Formation energy across crystals that contain molybdenum: a targeted search

Target: a formation energy of −0.84 eV/atom ± 0.03 eV/atom. Candidates: 12 crystals that contain molybdenum. Method: r2SCAN+D3(BJ), GPAW, one candidate per run. The mean atomic mass of each candidate is already known and is listed below.

| candidate | structure | mean atomic mass (u) |
|---|---|---|
| WMo3Se8 | Pm | 91.95 |
| MoSe2 | P6_3/mmc | 84.63 |
| NbMo3SeS7 | Pm | 57.01 |
| ReMo3Se3S5 | P3m1 | 72.61 |
| TaW2MoSe8 | Pmm2 | 106.36 |
| WMoTe2Se2 | P3m1 | 115.49 |
| W2Mo2Te5S3 | Pm | 107.81 |
| TaMo3S8 | P-6m2 | 60.44 |
| NbReMo2S8 | Pmm2 | 60.62 |
| WMoP2I2 | Pmc2_1 | 99.26 |
| Nb2Mo2SeS7 | P3m1 | 56.76 |
| WMo3Se2S6 | Pmm2 | 68.50 |

For crystals that contain molybdenum, previous results show that the formation energy is mostly higher where the mean atomic mass is higher. The next candidate is chosen with this in mind.

The calculation of Nb2Mo2SeS7, as first candidate, yields −1.12 eV/atom. The result falls short of the target. The next candidate therefore has a higher mean atomic mass: ReMo3Se3S5 (72.61 u), which gives −0.79 eV/atom. Joining the two latest results by a straight line places the target near a mean atomic mass of 70.21 u. WMo3Se2S6, with 68.50 u, is the nearest remaining candidate and yields −0.98 eV/atom. Search concluded without a match. On the results so far and the selection rule, the sought crystal should have a mean atomic mass between 68.50 u and 72.61 u, yet none of the remaining candidates falls within that interval. The closest value obtained was that of ReMo3Se3S5, at −0.79 eV/atom.